To find the strain along [001] under uniaxial stress at which the density of TaW2 (Fmmm) comes to 18.24 g/cm³ within 0.01 g/cm³, we ran MACE-MPA-0 calculations in MACE. The possible settings were -2.4, -1.2, 0, +1.2 and +2.4 %, and runs were restricted to these.

A first run was made at 0 % and gave 18.11 g/cm³. Because stretching a crystal usually lowers its density and the last result was too low, the next setting followed directly: -2.4 %. Its run gave 18.24 g/cm³. That result met the target of 18.24 g/cm³, and no further runs were made.